For W2MoSi6 (C222), the question was at which biaxial strain in the (100) plane its maximum zone-centre phonon frequency without LO shift would equal 390 cm⁻¹, to within 3 cm⁻¹. Runs with MACE-MPA-0 in MACE 0.3.16 were made to answer it. The calculations were restricted to the settings 0, +0.8, +1.6 and +2.4 %, and no other values were accessible.

Starting at 0 %, the first result was 430 cm⁻¹. At the outermost setting the value was too high. This left the settings on one side only, and of these +1.6 % was taken next. It gave 398 cm⁻¹. Since the last step had not gone far enough, the search continued in the same direction to +2.4 %, which gave 381 cm⁻¹. Although the target of 390 cm⁻¹ fell between the results for the neighbouring settings +1.6 % and +2.4 %, both missed it by more than the tolerance. The best of them was +1.6 %, which gave 398 cm⁻¹. A linear estimate put the target at about +1.98 %.